## Screening crystals of space group P3m1 that contain carbon by band gap

This search goes through 12 crystals of space group P3m1 that contain carbon, calculating one band gap at a time with LDA in FLEUR, until one comes within 0.1 eV of 1.1 eV. For the structure relaxation, PBEsol was used, which is not the method behind the values shown here. For every candidate, the mean atomic mass is already known. It is given in the following table.

| candidate | mean atomic mass (u) |
|---|---|
| Si2PbC3 | 50 |
| NbMo3C2N2 | 54 |
| Ta2NbCN2 | 82 |
| TaVCN | 64 |
| TiSiC2 | 25 |
| Si4SnC5 | 29 |
| CdSiCS | 46 |
| MoSiC2 | 37 |
| Si2SnC3 | 35 |
| TiSi2C3 | 23 |
| VW2CN2 | 76 |
| Si2GeC3 | 27 |

We can narrow the search with a trend seen in earlier results for crystals of space group P3m1 that contain carbon: those with a higher mean atomic mass mostly have a smaller band gap. The search starts with TaVCN, which gives 0.0 eV. The value lies below the target. We therefore choose a crystal with a lower mean atomic mass, namely TiSi2C3 (23 u), which gives 1.1 eV. This result meets the tolerance, so this crystal is the one we wanted.